I ran PET-MAD-S 1.6 in UPET to find the biaxial strain in the (001) plane at which Sr2TiSnO6 (Fm-3m) reaches a volume per atom of 12.503 Å³. The tolerance was 0.040 Å³. The settings available to me are -2, -1, 0, +1 and +2 %, and nothing in between.

Starting at +2 %, I got 13.040 Å³. Right now the value is too high. Since stretching a crystal usually gives it more volume, I moved to +1 %. The value there is 12.853 Å³. The linear estimate from the last two runs is about -0.9 %. I used -1 %, the closest setting, and got 12.492 Å³. That result meets the target within the tolerance. No further runs are needed.